The volume per atom of Ti7V (P-6m2) is to reach 16.87 Å³ within 0.03 Å³. The biaxial strain in the (0001) plane needed is found by calculations with MEAM in LAMMPS 22 Jul 2025. Only the settings -1, 0, +1 and +2 % are available for runs.

Run 1 at 0 %: 17.08 Å³.

-1 % comes next, because the value is too high and stretching a crystal usually gives it more volume. It yields 16.86 Å³.

The search is complete after two runs, as this result lies within tolerance.

Interpolation between runs puts exactly 16.87 Å³ at about -0.95 %.